**Search over thickness of a film with (001) faces for a target electron affinity of LuN (rock salt)**

For LuN (rock salt), the thickness of a film with (001) faces is varied until the electron affinity comes to 3.07 eV, within 0.01 eV. The calculations use PBE in Quantum ESPRESSO. All calculations start from structures previously relaxed with PBEsol. Calculations are limited to 7, 9.4, 11.7 and 14.1 Å.

At 9.4 Å, the result is 2.96 eV.

This is under the target. A second point is needed to see which way to move, so the next run is at 14.1 Å: 3.12 eV.

The results at 9.4 Å and 14.1 Å lie on either side of the target. A run at 11.7 Å gives 3.07 eV.

That meets the target of 3.07 eV. Search complete.

All runs from the text above, in order of execution, are collected in the table below.

```
thickness (Å)  electron affinity (eV)
9.4                              2.96
14.1                             3.12
11.7                             3.07
```